The target is a volume per atom of 27.3 Å³, within 0.4 Å³, and the candidates are 12 crystals that contain tellurium. Calculations with MACE-MPA-0 in MACE 0.3.16 are run for one candidate after another. The candidates are listed below together with their mean atomic mass, which does not need to be calculated.

| candidate | mean atomic mass (u) |
|---|---|
| AlCuTe2 (I-42d) | 86.43 |
| P2TeO2 (I4/mmm) | 44.31 |
| MgZn3Te2Se2 (Pm) | 79.20 |
| LaBiTe3 (Cmcm) | 146.14 |
| CaZn2TeS2 (Imm2) | 60.43 |
| In2TeSe (Fmmm) | 109.05 |
| Ba4Te3Se (Pm-3m) | 126.39 |
| Zn5Te2SeS2 (C222_1) | 72.52 |
| MgZn2Te3 (P6_3mc) | 89.64 |
| Mg4Zn3HgTe6Se2 (Cm) | 88.59 |
| MnPbTe2 (C2/m) | 129.33 |
| Zn2CdTe3 (Cmc2_1) | 104.33 |

Previous results for crystals that contain tellurium point to a common trend, in which candidates with a higher mean atomic mass mostly have a larger volume per atom. This trend is used to pick the next candidate. The search begins with Ba4Te3Se, which gives 42.7 Å³. The last result exceeds the target, so P2TeO2 is calculated next, with a lower mean atomic mass of 44.31 u. It gives 14.6 Å³. From the last two points, a straight line predicts a mean atomic mass of roughly 81.41 u. The nearest remaining crystal is MgZn3Te2Se2, with 79.20 u. It yields 27.6 Å³. This value matches 27.3 Å³ within the tolerance, so this crystal is the one that was looked for.